**The band gap of Mg4ZnO5 (R-3m) and the strain along [0001] under uniaxial stress that delivers it**

Our target is a band gap of 3.496 eV for Mg4ZnO5 (R-3m), within 0.007 eV, and the setting to vary is the strain along [0001] under uniaxial stress. Each run is a PBEsol calculation in Quantum ESPRESSO 7.5. Only certain settings are open to the calculations here, namely -1.5, -1, -0.5 and 0 %.

The first run, at −1.5 %, gives 3.515 eV. The search began at an extreme setting, and the result came out too high. That leaves settings on one side only. Trying −0.5 % next gives 3.447 eV. If the last two results are joined by a straight line, the target lies at about −1.22 %. The nearest setting available, −1 %, gives 3.482 eV. No setting meets the target of 3.496 eV. It lies between the values for the adjacent settings −1.5 % and −1 %, and both fall outside the tolerance. −1 % comes closest, with 3.482 eV. A simple linear interpolation puts the crossing point at around −1.21 %.